# Finding the biaxial strain in the plane normal to [001] that gives SiC (P6_3mc) a chosen volume per atom

For SiC (P6_3mc), the volume per atom depends on the biaxial strain in the plane normal to [001]. The search seeks a volume per atom of 9.70 Å³, within 0.04 Å³. The calculations use the unnamed code with r2SCAN. Calculations are available only at -4.49, -3.5, -1.54 and 0 %.

The first run, at 0 %, gives 10.34 Å³.
So far the value was too high. The search moved to -3.5 % because stretching a crystal usually gives it more volume. This run gave 9.69 Å³.
The value is within the tolerance of the target, so the search stopped.
Interpolation between the runs gives exactly 9.70 Å³ at about -3.446 %.